### Reaching a wanted lattice parameter a in MoC (WC type): a scan of the pressure

At which pressure does the lattice parameter a of MoC (WC type) come to 2.885 Å, within 0.002 Å? This is answered with calculations using PET-OMat-S in UPET 0.3.1. The choice is limited to 0, 3, 6, 9 and 12 GPa, because runs were possible only at these settings.

Starting at 9 GPa gives a value of 2.888 Å.
Up to this point the value was too high. It is known that pressure usually shortens the lattice parameters, so the search moved to 12 GPa and obtained 2.880 Å.
Settings 9 GPa and 12 GPa are neighbours, and their results bracket 2.885 Å. Since neither result falls within the tolerance, no setting was found. The closest result, 2.888 Å, belongs to 9 GPa. A linear estimate places the target at about 10.1 GPa.